The search covers 12 crystals of space group R-3m that contain antimony, looking for a mean nearest-neighbour distance of 2.688 Å with a tolerance of 0.030 Å. Each candidate is calculated separately with PBE in VASP.

Each candidate comes with a known mean atomic mass, listed here.

<table>
<tr><th>candidate</th><th>mean atomic mass (u)</th></tr>
<tr><td>Zn6AlSb</td><td>67.6</td></tr>
<tr><td>LiSbO2</td><td>40.2</td></tr>
<tr><td>K3Au3Sb2</td><td>119.0</td></tr>
<tr><td>Cu2SbBr</td><td>82.2</td></tr>
<tr><td>InAlSb2</td><td>96.3</td></tr>
<tr><td>Rb3Au3Sb2</td><td>136.4</td></tr>
<tr><td>Mn2InNi4Sb</td><td>72.7</td></tr>
<tr><td>LiSbF4</td><td>34.1</td></tr>
<tr><td>Na3Au3Sb2</td><td>112.9</td></tr>
<tr><td>KSbO2</td><td>48.2</td></tr>
<tr><td>GaInSb2</td><td>107.0</td></tr>
<tr><td>Zn2SbBr</td><td>83.1</td></tr>
</table>

For crystals of space group R-3m that contain antimony, earlier results link a higher mean atomic mass with a larger mean nearest-neighbour distance in most cases, which indicates where to look next. First, K3Au3Sb2 is calculated, giving a mean nearest-neighbour distance of 3.069 Å. The value is too high, which points to a lower mean atomic mass. The next candidate, Mn2InNi4Sb at 72.7 u, gives 2.593 Å. Joining the last two points by a straight line gives about 81.9 u as the mean atomic mass for the target. Among those left, Cu2SbBr at 82.2 u is nearest, with a result of 2.715 Å. This crystal is the one sought, which ends the search after three runs.